Finding the share of Ga replaced by B that gives AlGa2In2Sb5 (C222_1) its desired maximum zone-centre vibration frequency

At which share of Ga replaced by B does the maximum zone-centre vibration frequency of AlGa2In2Sb5 (C222_1) reach 491.29 cm⁻¹, within 2.00 cm⁻¹? Calculations with PET-OMat-S in UPET 0.3.1 are used to answer this question. Calculations are available only at the following settings: 25, 50, 75 and 100 %.

An initial run is made at 50 %, and it gives 463.81 cm⁻¹. Too low, then, though one run cannot tell which way to adjust. A second run at 100 % produces 490.56 cm⁻¹. The result falls within the tolerance, which concludes the search.